### Using the share of Zn replaced by Cd to reach a given lattice parameter a for MgZn2O3 (Cm)

The task is to find the share of Zn replaced by Cd at which MgZn2O3 (Cm) has a lattice parameter a of 12.808 Å, within 0.050 Å. The calculations are carried out with r2SCAN in VASP 6.6.1. Calculations can only be run at the following settings: 0, 25, 50, 75 and 100 %.

The first run, at 75 %, gives 12.665 Å. This is too low. With only one run it is not clear which way to go, so a second run is made at 100 %. It gives 12.811 Å. This is within the tolerance, so the search stops here.